### The share of K replaced by Na that gives KAu2 (P6_3/mmc) a chosen volume per atom

The volume per atom of KAu2 (P6_3/mmc) should come to 23.19 Å³, within 0.10 Å³. The share of K replaced by Na that achieves this is sought with PBE in GPAW 26.7.0. The available settings are 0, 25, 50, 75 and 100 %, and nothing in between can be run.

Run one: 75 %, giving 21.91 Å³.

Too low so far. With a single point the direction is unknown, so 100 % is tried next, giving 21.26 Å³.

The last two results, joined by a straight line, point to about 26 %. At 25 %, the closest setting, the value is 23.19 Å³.

This lies within the tolerance. Done in three runs.

Every run mentioned so far is collected in the following table, first to last.

| share replaced (%) | volume per atom (Å³) |
|---|---|
| 75 | 21.91 |
| 100 | 21.26 |
| 25 | 23.19 |